# Lattice parameter c of Hf3SnO8 (P3m1) as a function of share of Hf replaced by Ti

For Hf3SnO8 (P3m1), the share of Hf replaced by Ti is sought that gives a lattice parameter c of 10.12 Å, with a tolerance of 0.03 Å. All runs use PBEsol in VASP. Calculations can be carried out at the following settings only: 0, 33.3, 66.7 and 100 %.

At 100 % the first result is 9.79 Å.

Since the result at the extreme setting was already too low, the search continues on the one remaining side with 33.3 %, which gives 10.12 Å. This is within the tolerance, and the search ends.